### Selecting from crystals of space group I2_12_12_1 that contain selenium by density

Using the unnamed code with r2SCAN, we go through 9 crystals of space group I2_12_12_1 that contain selenium, one at a time, to find a density of 6.99 g/cm³ within 0.10 g/cm³.

The table below gives the known mean atomic mass of each candidate.

```
candidate  mean atomic mass (u)
Zn2HgSe3                  94.71
AlAgSeS                   61.47
AlAgTeSe                  85.36
GaAuTeSe                 118.32
ZnCd2Se3                  87.85
AlAuSeS                   83.75
AlCuSeS                   50.39
SnSeS                     76.58
Zn2CdSe3                  80.01
```

In earlier results for crystals of space group I2_12_12_1 that contain selenium, mean atomic mass and density mostly rise together: a higher mean atomic mass tends to mean a higher density.

The first candidate is GaAuTeSe, with a density of 7.18 g/cm³. That is too high, so the next candidate should have a lower mean atomic mass: Zn2HgSe3, with 94.71 u. It gives 7.03 g/cm³. The search stops at Zn2HgSe3, which gives 7.03 g/cm³ and so meets the target. It took two runs.